Selection by effective hole mass within a set of crystals that contain zirconium

The goal is to find, among 14 crystals that contain zirconium, a crystal with an effective hole mass of 0.706 mₑ. A deviation of 0.060 mₑ is accepted. The effective hole mass of each candidate is computed separately with r2SCAN in GPAW. The band gap of each candidate is known from earlier calculations. The values are listed below.

| candidate | structure | band gap (eV) |
|---|---|---|
| ZrSi2GeO8 | Imm2 | 3.4 |
| ZrHfPb2O6 | R3m | 3.5 |
| ZrHfTiO6 | P3m1 | 2.3 |
| ZrCoBi | half-Heusler | 1.1 |
| ZrSi3O8 | C2/m | 3.7 |
| ZrHfSe4 | Pc | 1.0 |
| Ba2ZrTiO6 | Fm-3m | 2.8 |
| ZrSnPb2O6 | I4/m | 2.8 |
| ZrO2 | fluorite | 3.9 |
| Sr3Zr2PbO9 | P4/mmm | 1.7 |
| ZrSO | half-Heusler | 1.5 |
| ZrSiO4 | P4/nbm | 3.8 |
| ZrHf2GeO8 | Pmm2 | 4.4 |
| Zr2HfSiO8 | Pm | 3.4 |

Within crystals that contain zirconium, the band gaps and effective hole masses from earlier results mostly rise together. A larger band gap thus points to a larger effective hole mass. This guides which candidate is tried next. We start with ZrHf2GeO8. The calculation gives 3.240 mₑ. Too high, so we move to a smaller band gap. The candidate is ZrHfSe4, at 1.0 eV. The calculation yields 0.308 mₑ. The target is estimated at a band gap of about 1.5 eV by a straight line through the last two points, and ZrSO, with 1.5 eV, is the closest remaining choice. It gives 0.552 mₑ. From a linear estimate through the last two points, the target lies at a band gap of about 1.8 eV. Sr3Zr2PbO9, at 1.7 eV, comes closest and returns 0.587 mₑ. The target is higher than this result. A candidate with a larger band gap is therefore chosen. ZrHfTiO6, at 2.3 eV, gives 0.710 mₑ. The tolerance is met by this crystal. The search took five runs in total.